The question here is at which strain along [110] under uniaxial stress the uniaxial stress of Ni3Cu (I4/mmm) comes within 0.600 GPa of 4.787 GPa. I answered it with PBE calculations in VASP. My runs can be set up at -3, -1.5, +1.5 and +3 % and nowhere else.

I started at −3 %, which gives −7.933 GPa. So far the value is too low. Since more stretching needs more tensile stress, I moved to −1.5 %, which gives −3.550 GPa. Taking the last two runs and joining them by a straight line gives about +1.4 % for the target. Running +1.5 %, the closest available, gives 2.835 GPa. A straight line through the last two runs reaches the target at about +2.4 %. The nearest setting available is +3 %, which gives 5.018 GPa. I stopped here: +3 % gives 5.018 GPa, which meets the target.

All runs are collected in the following table in the order in which they were carried out.

\begin{tabular}{lr}
\hline
strain (\%) & uniaxial stress (GPa) \\
\hline
-3 & -7.933 \\
-1.5 & -3.550 \\
1.5 & 2.835 \\
3 & 5.018 \\
\hline
\end{tabular}